### Uniaxial stress of WSiGe (Ibam) as a function of strain along [010] under uniaxial stress

The strain along [010] under uniaxial stress is sought at which the uniaxial stress of WSiGe (Ibam) comes to 6.5 GPa, within 0.9 GPa. The uniaxial stress is calculated with r2SCAN in VASP 6.6.1. The admissible settings are -2.4, -1.2, +1.2 and +2.4 %, and no others.

First run, at +2.4 %: 9.4 GPa. It is known that more stretching needs more tensile stress. With the value too high, the search moves to -1.2 %, which gives -5.4 GPa. By a straight line through the last two points, the target lies at about +1.7 %. Next run at +1.2 %, the nearest possible setting, gives 4.9 GPa. The target 6.5 GPa falls between the results for +1.2 % and +2.4 %, which are adjacent settings. Both miss the tolerance. Closest: +1.2 %, at 4.9 GPa. A straight line between the two results crosses the target near +1.6 %.

Each run described above appears below, listed in the order it was made.

```
strain (%)	uniaxial stress (GPa)
2.4	9.4
-1.2	-5.4
1.2	4.9
```